Which of 15 films that contain silver comes to a work function of 5.4 eV, within 0.1 eV, was determined through successive PBEsol calculations in the unnamed plane-wave code, one candidate per run.

Values of the mean nearest-neighbour distance from earlier calculations are available for all candidates and are given in the table.

\begin{tabular}{lrrr}
\hline
candidate & crystal structure & film & mean nearest-neighbour distance (Å) \\
\hline
Ag4Te3(10-11) & R-3m & 3.6 Å & 2.63 \\
AgRu(0001) & – & 9 Å, Ag at the surface & 2.61 \\
Ag4TeSe5(110) & I4/m & 6.2 Å & 2.64 \\
Co2CuAg(010) & Cm & 6.5 Å & 2.40 \\
Th4AgHg(101) & – & 9 Å, Hg at the surface & 3.07 \\
AlCuAg(100) & Imm2 & 9.1 Å & 2.56 \\
Al2Co3Ag(001) & – & 12 Å, Ag at the surface & 2.44 \\
Ti3Ag(111) & Cu3Au type & 4.7 Å & 2.73 \\
In2Ag(100) & I4/mcm & 6.8 Å & 2.86 \\
Ni2Ag2Au(100) & – & 8 Å, Au at the surface & 2.55 \\
Cu9Ag6Au5(111) & – & 11 Å, Ag at the surface & 2.61 \\
ThAg2(11-20) & P6/mmm & 12.0 Å & 2.91 \\
Th2Ag(101) & I4/mcm & 9.1 Å & 3.04 \\
Rb2AgPdF6(100) & I4/mmm & 9.2 Å & 2.18 \\
SrAg2(110) & Imma & 10.1 Å & 2.90 \\
\hline
\end{tabular}

The choice was guided by earlier results for films that contain silver, in which a larger mean nearest-neighbour distance usually accompanied a smaller work function. The search begins with Al2Co3Ag(001), which gives 4.6 eV. The result lies below the target, and the search moves to a smaller mean nearest-neighbour distance. For Rb2AgPdF6(100) (2.18 Å) the calculation yields 5.3 eV. Its result meets the target of 5.4 eV within the tolerance, which identifies it as the crystal sought.